Calculations with r2SCAN+D4 in VASP 6.6.1 were used to find at which share of P replaced by N the density of GaP (zinc blende) came to 5.24 g/cm³, within 0.10 g/cm³. Calculations could be carried out only at 0, 25, 50, 75 and 100 %.

The search began at 100 %, where the calculation gave 6.13 g/cm³.

The value from the first run was too high, and that run had already used a setting at the limit of the range. This left settings on one side only. The run with 75 % gave 5.50 g/cm³.

The last step had gone the right way but not far enough, so the next run was made further on, at 50 %. It gave 5.00 g/cm³.

50 % and 75 % were neighbouring settings, and the target of 5.24 g/cm³ lay between their results, but neither result was within the tolerance. The closer one came from 50 %, with 5.00 g/cm³. A straight line between the two results reached 5.24 g/cm³ at about 62 %.

The runs were entered in the following table in the order in which they were performed.

```json
[
  {"share replaced (%)": 100, "density (g/cm³)": 6.13},
  {"share replaced (%)": 75, "density (g/cm³)": 5.50},
  {"share replaced (%)": 50, "density (g/cm³)": 5.00}
]
```